### Picking out one of the crystals of space group R3c by its band gap

The search covers 9 crystals of space group R3c, looking for a band gap of 4.6 eV within 0.2 eV, and each candidate is calculated individually with rSCAN in VASP. Before these calculations, all structures had been relaxed with PBEsol. The table below gives the mean atomic mass of each candidate, which is already available.

```
candidate  mean atomic mass (u)
ScInO3                       42
GaInO3                       47
ScGaO3                       33
AlInO3                       38
TiFeO3                       30
RuBiO3                       72
ScAlO3                       24
ScBiO3                       60
AlGaO3                       29
```

For crystals of space group R3c, earlier results show that the band gap is mostly smaller where the mean atomic mass is higher, so the search follows that trend. RuBiO3 was calculated first and gives a band gap of 0.0 eV. Being too low, this calls for a candidate with a mean atomic mass that is lower. ScGaO3, at 33 u, gives 4.6 eV. Since this meets the target value 4.6 eV, the search is finished.